## Target mean nearest-neighbour distance across crystals of space group Cmmm

This search looks for a mean nearest-neighbour distance of 2.7162 Å, within 0.0300 Å, among 11 crystals of space group Cmmm, calculating one candidate at a time with PBE in GPAW.

The table lists the known mean atomic mass of each candidate.

| candidate | mean atomic mass (u) |
|---|---|
| TaMo3 | 117.20 |
| TiVO4 | 27.13 |
| Nb5Ga13 | 76.16 |
| CaLiCu4 | 50.20 |
| Zr3GeO8 | 39.52 |
| AlW | 105.41 |
| BaSr2Ru3O9 | 50.65 |
| YNbO4 | 40.97 |
| BaScInSi2 | 70.66 |
| Ta3W | 181.67 |
| Fe3Co2Ni | 57.35 |

Among crystals of space group Cmmm, earlier results link a higher mean atomic mass to a larger mean nearest-neighbour distance in most cases. The search uses this. For TiVO4, the first candidate, the mean nearest-neighbour distance comes out as 1.9401 Å. Since the result lies below the target, AlW comes next, with a higher mean atomic mass of 105.41 u. Its value is 2.7005 Å. This is the crystal the search was looking for.